**Setting the minimum direct gap of Cd6TeSe3S2 (P31m): a search over strain along [0001] under uniaxial stress**

At which strain along [0001] under uniaxial stress does the minimum direct gap of Cd6TeSe3S2 (P31m) reach 0.67 eV, within 0.01 eV? This is answered with PBEsol calculations in VASP. The available settings are limited to -1.2, 0, +1.2 and +2.4 %.

Starting at 0 %, the calculation gives 0.72 eV. Above target, direction not yet known. A second run at −1.2 % yields 0.74 eV. A straight line through the last two runs reaches the target at about +3.0 %. The nearest available setting, +2.4 %, gives 0.63 eV. The last two runs, joined by a straight line, put the target near +1.1 %. The run at +1.2 %, the closest setting available, gives 0.68 eV. The result lies within tolerance. Total: four runs.

The following table lists each of the runs above in the order in which they were carried out.

```
strain (%)	minimum direct gap (eV)
0	0.72
-1.2	0.74
2.4	0.63
1.2	0.68
```